**Finding the biaxial strain in the (10-10) plane that gives AlNi2Ag (P3m1) its target mean nearest-neighbour distance**

We want the biaxial strain in the (10-10) plane at which the mean nearest-neighbour distance of AlNi2Ag (P3m1) comes to 2.4700 Å, give or take 0.0030 Å. Calculations with MACE-MPA-0 in MACE 0.3.16 should tell us. For this study, runs are limited to -3.6, -2.4, -1.2 and 0 %, with nothing in between.

First up is 0 %, giving 2.5264 Å. So far the result is too high. We know that stretching a crystal usually moves its atoms apart, so that points to −1.2 % as the next setting. It gives 2.5090 Å.

A straight line through the last two runs reaches the target at about −3.9 %. The nearest available setting is −3.6 %, which gives 2.4706 Å. Close enough to the target of 2.4700 Å, so we are done after three runs.